## On the dependence of the lattice parameter b of HgSnTeSe (Ima2) on pressure

Calculations with PBE, run in GPAW 26.7.0, are used to locate the pressure at which the lattice parameter b of HgSnTeSe (Ima2) comes to 7.390 Å, with a tolerance of 0.020 Å. Calculations are available at 0, 1.5, 3 and 6 GPa and at no other settings.

At 0 GPa, the starting point, the result is 7.666 Å. The value so far is too high. Since pressure usually shortens the lattice parameters, the next setting is 1.5 GPa, which gives 7.444 Å. The change was right in direction but too small. A run at 6 GPa, further along, yields 7.336 Å. A straight line through the last two runs reaches the target at about 3.8 GPa. The nearest available setting is 3 GPa, which gives 7.384 Å. Since this falls within the tolerance, the search is complete.